The density of states near the Fermi level of Ba6NaLiN2 (P-6m2) as a function of share of Ba replaced by Ca

Using PBE in GPAW, we search for the share of Ba replaced by Ca at which Ba6NaLiN2 (P-6m2) has a density of states near the Fermi level of 0.79 states/eV per atom, to within 0.01 states/eV per atom. The calculations start from structures previously relaxed with PBEsol. Calculations are available only at 0, 16.7, 66.7, 83.3 and 100 %.

The calculation at 66.7 %, the starting point, gives 0.67 states/eV per atom. The result lies below the target. To establish the direction, a second run at 100 % is needed, and it gives 0.55 states/eV per atom. A straight line through the two most recent points meets the target near 33 %. The run at 16.7 %, the nearest possible setting, yields 0.75 states/eV per atom. The linear estimate from the last two runs places the target near 0 %. We run at 0 %, the closest available setting, and obtain 0.79 states/eV per atom. The target of 0.79 states/eV per atom is thus met within the tolerance, and the search stops here.

The runs described above are listed below in the order in which they were made.

| share replaced (%) | DOS within 0.4 eV of the Fermi level (states/eV per atom) |
|---|---|
| 66.7 | 0.67 |
| 100 | 0.55 |
| 16.7 | 0.75 |
| 0 | 0.79 |